Searching crystals that contain chlorine for a given volume per atom

The question here is which of 9 crystals that contain chlorine reaches a volume per atom of 31.1 Å³, within 0.7 Å³. Candidates are calculated one after the other with r2SCAN, using VASP.

Each candidate's mean atomic mass was available from the start and is listed below.

```
candidate,structure,mean atomic mass (u)
AgCl,NiAs type,71.7
AlCl,rock salt,31.2
RbCl,CsCl type,60.5
AgCl,rock salt,71.7
KCl,NiAs type,37.3
CsPbCl3,R32,89.3
LiCl,CsCl type,21.2
Rb2BrCl,R-3m,71.6
Cs3Cl2,P-3m1,93.9
```

Within crystals that contain chlorine, previous results show a link between the two properties: a higher mean atomic mass mostly means a larger volume per atom. The next candidate is chosen with this in mind.

LiCl is calculated first, with a result of 17.3 Å³. The last result is too low, so a crystal with a higher mean atomic mass is next: Rb2BrCl, whose mean atomic mass is 71.6 u. It gives 38.7 Å³. By a linear estimate from the last two results, the target corresponds to a mean atomic mass near 53.7 u. The closest remaining candidate is RbCl (60.5 u), which yields 30.4 Å³. This crystal fits the search, and no further candidates are needed.